For VWSe2S2 (P3m1) we set out to find the biaxial strain in the (0001) plane at which its maximum atomic spin moment reaches -0.02 μB, within 0.03 μB, by calculation with LDA in SIESTA 5.4.2. The geometries entering these calculations come from an earlier relaxation with rev-vdW-DF2. Only the settings -1.2, 0, +1.2 and +2.4 % were available for runs, and no values between them have been computed.

We began at 0 % and obtained 0.25 μB.
The result lay too high. To learn which way to move, we ran a second calculation at -1.2 %, giving 0.00 μB.
Since this is within the tolerance, the search was complete.